## Search of crystals of two elements for a target minimum direct gap

Objective: identify which of 14 crystals of two elements has a minimum direct gap of 2.957 eV, within 0.100 eV. The minimum direct gap is calculated with SCAN in GPAW, one candidate at a time. Before these calculations, all structures had been relaxed with PBEsol.

Each candidate's mean atomic mass is available in advance, as listed:

```
candidate	mean atomic mass (u)
GaAs (zinc blende)	72.32
TiO2 (P4_2/nmc)	26.62
ZnSe (wurtzite)	72.18
MgS3 (P-42_1m)	30.12
BN (zinc blende)	12.41
SiC (R-3m)	20.05
SnO2 (Imma)	50.24
Ga3Fe (P4_2/mnm)	66.25
GeO2 (P6_322)	34.88
Si3Sn (P-4m2)	50.74
RuGe (zinc blende)	86.85
GeO2 (Ima2)	34.88
SnO2 (P6_222)	50.24
ZrS2 (P4_2/nmc)	51.78
```

Earlier results for crystals of two elements show that a higher mean atomic mass mostly goes with a smaller minimum direct gap. This guides the choice among crystals of two elements.

The search starts with MgS3, which gives 2.297 eV.

The result is below the target, so the next candidate has a lower mean atomic mass: TiO2, at 26.62 u. It gives 2.995 eV.

The target of 2.957 eV is met by this crystal, and the search stops here.